# Screening crystals of space group I4/mmm for a specified maximum zone-centre phonon frequency without LO shift

The question considered is which of 16 crystals of space group I4/mmm reaches a maximum zone-centre phonon frequency without LO shift of 664.68 cm⁻¹, with a tolerance of 30.00 cm⁻¹. The maximum zone-centre phonon frequency without LO shift is computed candidate by candidate, with PBE in the unnamed plane-wave code.

Earlier calculations give the following values of volume per atom for the candidates.

```
candidate      volume per atom (Å³)
YIn2BN4                       12.67
NaLiO                         14.76
SrCa2F6                       14.87
ZrTa2N3                       11.18
LaNi2Si2                      16.45
Pd2Pt                         15.39
Pt3W                          15.51
Ba2CaCl6                      30.78
NbAl2Ni                       14.66
Ca4TaNbAl2O12                 11.83
Ni2Pt                         12.65
GdNi2Ge2                      16.52
Zr3NbO8                       10.98
Li2Nb2PbO7                    12.20
NiCu2                         11.52
Cs2RbCl3                      42.22
```

The choice of candidate is guided by earlier results for crystals of space group I4/mmm: where the volume per atom is larger, the maximum zone-centre phonon frequency without LO shift is mostly lower.

1. Calculated first, ZrTa2N3 has a maximum zone-centre phonon frequency without LO shift of 564.18 cm⁻¹.
2. Since the result is below target, Zr3NbO8 is chosen for its smaller volume per atom of 10.98 Å³. It gives 644.83 cm⁻¹.

With this result the target of 664.68 cm⁻¹ is met within the tolerance, and this crystal is therefore the answer.